The question here is at which strain along [010] under uniaxial stress the mean nearest-neighbour distance of ScNbPb2O6 (Pmm2) reaches 2.0612 Å, within 0.0004 Å, and we answer it with TPSS calculations in VASP 6.6.1. What we have to work with is a fixed set of settings, namely -1.6, -0.8, 0, +0.8 and +1.6 %.

The first run is at 0 %, and it comes out at 2.0594 Å. What we have so far is too low. Physics helps here: stretching a crystal usually moves its atoms apart. Following that, the next setting is +0.8 %, and it gives 2.0613 Å. That is within the tolerance of the target, so the search stops here. Exactly 2.0612 Å would come at about +0.758 %, interpolating between the runs.